We seek, among 14 crystals that contain tin, one with a minimum direct gap of 0.70 eV (tolerance 0.05 eV). Candidates are calculated one by one with revTPSS in VASP 6.6.1. All structures were first relaxed using rev-vdW-DF2. The table gives the known mean atomic mass of each candidate.

```
candidate          mean atomic mass (u)
MgSn2O3 (P4/nmm)                  51.62
GeSn3O4 (Cm)                      61.59
W3SnSeS7 (P3m1)                   81.14
SnPb4Te4S (R3m)                  149.00
MgSn2S3 (P4/nmm)                  59.65
SnPbTeSe (R3m)                   133.12
Sn8Te2Se3S3 (Pm)                  96.12
MgSnO2 (P4mm)                     43.75
MgSn3O4 (P4mm)                    55.55
TiSn2Se3S3 (P3m1)                 68.71
Ge4SnTe4S (R3m)                   95.17
Na2HfSnO4 (Cm)                    50.90
ZnSnSeS (P-6m2)                   73.78
SnSe (Pnma)                       98.84
```

We are guided by earlier results for crystals that contain tin: where the mean atomic mass is higher, the minimum direct gap is mostly smaller.

1. Starting with SnPb4Te4S, the calculated minimum direct gap is 0.56 eV.
2. Too low. We therefore take SnSe, whose mean atomic mass is lower (98.84 u), and obtain 0.73 eV.

The result agrees with the target of 0.70 eV within the tolerance, so this is the crystal sought.